### Search among films with (010) faces that contain antimony for a target surface energy

Of 10 films with (010) faces that contain antimony, which reaches a surface energy of 0.440 J/m², within 0.010 J/m²? Calculations with PBEsol in the unnamed code answer this, one candidate at a time. The mean nearest-neighbour distance of each candidate, known from earlier calculations, is listed below.

<table>
<tr><th>candidate</th><th>crystal structure</th><th>film</th><th>mean nearest-neighbour distance (Å)</th></tr>
<tr><td>Ga3InSb2AsP(010)</td><td>Cm</td><td>6.3 Å</td><td>2.4726</td></tr>
<tr><td>CdSbS2Br(010)</td><td>C2/m</td><td>5.9 Å</td><td>2.5490</td></tr>
<tr><td>Al2Ga3InSb6(010)</td><td>Cm</td><td>6.6 Å</td><td>2.6662</td></tr>
<tr><td>CuAuSb(010)</td><td>Pmm2</td><td>6.3 Å</td><td>2.6290</td></tr>
<tr><td>Y2AlRe2Sb(010)</td><td>Amm2</td><td>8.4 Å</td><td>2.6732</td></tr>
<tr><td>K2BiSbTe4(010)</td><td>C2/m</td><td>4.5 Å</td><td>2.9724</td></tr>
<tr><td>Sb4Te3Se3(010)</td><td>C2/m</td><td>6.2 Å</td><td>2.7430</td></tr>
<tr><td>AlGa4SbAs4(010)</td><td>Cm</td><td>8.1 Å</td><td>2.4568</td></tr>
<tr><td>NaCdSb(010)</td><td>Pnma</td><td>11.8 Å</td><td>2.9459</td></tr>
<tr><td>In2AuSb3(010)</td><td>Imm2</td><td>20.9 Å</td><td>2.7155</td></tr>
</table>

Within films with (010) faces that contain antimony, earlier results show mean nearest-neighbour distance and surface energy mostly moving in opposite directions, a larger mean nearest-neighbour distance with a lower surface energy. This guides the search.

For Al2Ga3InSb6(010), the first candidate, the surface energy is 0.603 J/m². This is too high, so the next candidate has a larger mean nearest-neighbour distance: Sb4Te3Se3(010), with 2.7430 Å. It gives 0.504 J/m². Too high. Next is a crystal with a larger mean nearest-neighbour distance: NaCdSb(010), at 2.9459 Å. It gives 0.435 J/m². The result is within the tolerance. This crystal is the one sought, found after three runs.